Among 15 crystals of three elements, one with a minimum direct gap of 3.8 eV ± 0.1 eV is to be found. MS2 calculations in GPAW 26.7.0 are made for one candidate at a time. The calculations were done on structures that had previously been relaxed with PBEsol. Known values of mean atomic mass for all candidates are given in the following table.

```
candidate         structure  mean atomic mass (u)
AlIn3Sb4               P3m1                 107.3
AlGa2P3                  Cc                  43.2
MoTeO6                 P4mm                  39.9
MgSiN2                I-42d                  20.1
In2BP3                 P3m1                  55.6
GaCuS2             P6_3/mmc                  49.3
Al3AsP2                P3m1                  36.3
CdZnS2                 P3m1                  60.5
KPbBr3     cubic perovskite                  97.2
RbTlBr4              P2_1/c                 101.6
K2ClF                P4/mmm                  33.2
GaIn2P3               I-4m2                  65.4
MnGa2O4              spinel                  36.9
GaIn2P3                P3m1                  65.4
Al6TeO12                R-3                  25.3
```

For crystals of three elements, earlier results indicate that the minimum direct gap is mostly smaller when the mean atomic mass is higher. This trend was applied when selecting candidates.

First, GaCuS2 is tried, giving 0.9 eV.

The value lies below the target, and a candidate with a lower mean atomic mass is taken: MgSiN2 (20.1 u), which gives 4.0 eV.

Fitting a straight line to the last two results gives a mean atomic mass of about 22.0 u. So Al6TeO12 is next, at 25.3 u. Its result is 3.9 eV.

With this, the sought crystal is found, and no further candidates were calculated.